Using PBE+D3(BJ) in CP2K, we calculate the band gap of one candidate after another from 9 crystals that contain magnesium until one comes within 0.090 eV of 3.262 eV.

For each candidate we already know the mean atomic mass, as listed below.

```
candidate           mean atomic mass (u)
MgZnCd2Sn4O12 (R3)                 49.07
MgZn2Ag (Heusler)                  65.73
Lu4MgHgS8 (F-43m)                  84.38
Mg3SeS2 (I-4m2)                    36.00
MgZn3Te4 (Amm2)                    91.36
Mg2Zn3O5 (I-4m2)                   32.47
MgS (zinc blende)                  28.18
MgZn2CdTe4 (Cm)                    97.23
Mg2SnSe3 (Immm)                    67.37
```

For crystals that contain magnesium, previous results indicate that the band gap is mostly smaller where the mean atomic mass is higher. The search makes use of this when choosing the next crystal.

1. We start with MgZnCd2Sn4O12. Its band gap is 1.236 eV.
2. The result is below the target. We therefore move to a lower mean atomic mass and take MgS (28.18 u), which gives 3.256 eV.

The result fits the target, so this is the crystal in question. In all, two runs were made.